Using GPAW with PBE, runs at several settings were made to find the biaxial strain in its plane at which the minimum direct gap of GeS2 (single layer) is 1.53 eV, within 0.01 eV. Only the settings -0.8, 0, +0.8 and +1.6 % were available for the runs.

The first run, at 0 %, gives 1.58 eV. Because the value is too high and the direction is not yet known, the next run was made at -0.8 %, and it gives 1.62 eV. According to a straight line through the last two points, the target lies at about +1.00 %. The nearest setting that can be used is +0.8 %, which gives 1.53 eV. Since this result lies within the tolerance, the search was complete after three runs.

To give a complete picture, the runs are set out below in the same order in which they were made.

```
strain (%)	minimum direct gap (eV)
0	1.58
-0.8	1.62
0.8	1.53
```